The question is at which biaxial strain in the (001) plane the density of MgZn2CdTe4 (Cm) reaches 5.327 g/cm³, within 0.008 g/cm³. I approached it with PBEsol calculations in GPAW. No settings other than -1.5, -0.75, 0, +0.75 and +1.5 % can be used for the runs.

At 0 %, the calculation gives 5.283 g/cm³.

At this point the result is too low. It is known that stretching a crystal usually lowers its density, so the search moves to −1.5 %. This gives 5.361 g/cm³.

A straight line through the last two runs reaches the target at about −0.85 %. The nearest available setting is −0.75 %, which gave 5.322 g/cm³.

The result is within the tolerance, which ends the search after three runs.